Candidates are taken from 9 crystals that contain magnesium and calculated one by one with VASP 6.6.1 at the r2SCAN level, until one has a formation energy within 0.0500 eV/atom of -1.6613 eV/atom.

Table: mean nearest-neighbour distance per candidate, from earlier calculations.

| candidate | mean nearest-neighbour distance (Å) |
|---|---|
| MgZnTe2 (R3m) | 2.6953 |
| MgGaIn2 (I-4m2) | 3.1249 |
| SrMg2N2 (P-3m1) | 2.2758 |
| MgNiPI (Pmm2) | 2.3674 |
| MgMn3Te4 (P-43m) | 2.7666 |
| MgCd3O4 (Cmmm) | 2.2496 |
| MgHf2ZnO6 (R3) | 2.0280 |
| MgCd2NiO4 (P3m1) | 2.0297 |
| Mg2TeSe (I-42d) | 2.6370 |

Earlier results for crystals that contain magnesium show that those with a larger mean nearest-neighbour distance mostly have a higher formation energy. This guides the choice of candidates.

1. Candidate 1: MgZnTe2, result -0.7909 eV/atom.
2. This is too high, so a crystal with a smaller mean nearest-neighbour distance is next: MgNiPI, with 2.3674 Å. It gives -0.3176 eV/atom.
3. For MgNiPI, the deviation from the target increased despite the trend in mean nearest-neighbour distance. The rule of thumb does not hold in every case. Since the value is above the target, MgHf2ZnO6 is chosen for its smaller mean nearest-neighbour distance (2.0280 Å). Result: -3.2498 eV/atom.
4. Linear estimate from the last two results: mean nearest-neighbour distance ≈ 2.2119 Å. Nearest remaining candidate: MgCd3O4 (2.2496 Å), result -1.6413 eV/atom.

The result matches -1.6613 eV/atom, so this crystal is the one sought. The search ends after four runs.